## Search over pressure for the target change in volume per atom of YFeNi4Se8 (F-43m)

The goal is the pressure that brings the change in volume per atom of YFeNi4Se8 (F-43m) to -4.436 %, with a tolerance of 0.300 %. The runs use MACE-MPA-0 in MACE. The search is limited to the settings 1.5, 3, 4.5 and 6 GPa.

We start at 1.5 GPa and obtain -2.334 %. The first run uses a setting at the end of the available range and gives a value that is too high. Only settings on one side remain, so the next run uses 4.5 GPa, which gives -5.946 %. From a linear estimate on the last two points, the target lies at about 3.2 GPa. The run at the nearest setting, 3 GPa, gives -4.270 %. The target of -4.436 % is met within the tolerance, so no further run is needed.

The runs described above appear below in the order in which they were carried out.

```
pressure (GPa)  change in volume (%)
1.5                           -2.334
4.5                           -5.946
3                             -4.270
```